Among 15 crystals of space group C2/m, we want one whose formation energy comes to -3.1868 eV/atom, within 0.1000 eV/atom. The calculations use AM05 in SIESTA, one candidate at a time. The table below lists the mean nearest-neighbour distance for each candidate, taken from earlier calculations.

```
candidate,mean nearest-neighbour distance (Å)
SrTl2PbI6,3.263
AlFeBi2O6,1.994
Ba8Bi4NF,3.037
Y2Si2O7,1.750
Ta2W3,2.747
Y2Hf2O7,2.008
TlBiSeS,2.963
W5Te8,2.696
YSc2Cu3O6,1.910
Mg4Te2SeS,2.765
Li3Hg2SbO6,2.121
LaMg2NbO6,2.022
Ti2W3,2.694
KSrFe4As4,2.490
Zn4Te2SeS,2.615
```

We can use a trend seen in earlier results for crystals of space group C2/m. Those with a larger mean nearest-neighbour distance mostly have a higher formation energy, which tells us where to look.

1. The first candidate is Ti2W3, which gives -0.0549 eV/atom.
2. We are above the target, which points to a smaller mean nearest-neighbour distance. The next candidate is Y2Si2O7, with a mean nearest-neighbour distance of 1.750 Å, and it gives -3.2409 eV/atom.

So this is the crystal we were looking for, and the search stops here after two runs.